The task is to find, among 8 crystals that contain indium, a crystal with a band gap of 0.4 eV within 0.1 eV. We calculate one candidate after another with PBE, using VASP 6.6.1. Each candidate's formation energy is known from earlier calculations. The values are as follows.

| candidate | formation energy (eV/atom) |
|---|---|
| AlInSbN (R3m) | 0.019 |
| Al2GaIn2As5 (Cm) | -0.349 |
| InFeCo4NiSb (R3m) | 0.057 |
| Y9ScIn2N12 (C2/m) | -1.393 |
| In4GeO8 (C2/m) | -1.489 |
| Mg2InN (Cmcm) | -0.448 |
| GaInO3 (R32) | -1.647 |
| AlInB2As4 (R3m) | 0.115 |

Among crystals that contain indium, a higher formation energy mostly goes with a smaller band gap, according to earlier results. This guides which candidate I pick next. The search opens with GaInO3, which gives 1.4 eV. This is above the target, so we pick a crystal with a higher formation energy next: Al2GaIn2As5, with a formation energy of -0.349 eV/atom. It gives 0.4 eV. The search stops here, after two runs, because this crystal meets the target closely enough.